Which of 12 crystals that contain iron had a formation energy of -2.1198 eV/atom, within 0.0700 eV/atom? To find out, we calculated the formation energy of one candidate at a time, using PBEsol in Quantum ESPRESSO.

The mean atomic mass of each candidate was known beforehand and is listed below.

```
candidate,structure,mean atomic mass (u)
ZrTi2FeNi2,P2_1/m,60.03
Fe2SiSn,P-6m2,64.62
FePd,R-3m,81.13
LaFe3B4O12,R32,27.08
AlFe2BiO6,R3,44.36
FeAgAsCl,R3m,68.52
FeNi2Si,Heusler,50.33
MnFe2Co,Immm,56.39
Cr2FeO4,spinel,31.98
Fe2Co3Ni3,P4mm,58.07
AlFe2Co,P4/mmm,49.40
Fe2CoPd,R-3m,69.26
```

From earlier results we knew that, for crystals that contain iron, the formation energy mostly rose with the mean atomic mass. So when we needed a higher formation energy, we looked at candidates with a higher mean atomic mass.

We began with ZrTi2FeNi2 and obtained a formation energy of -0.3847 eV/atom.

The result was above the target. We therefore picked LaFe3B4O12, with a lower mean atomic mass of 27.08 u, and got -2.1615 eV/atom.

That was close enough, and we had found the crystal we were after.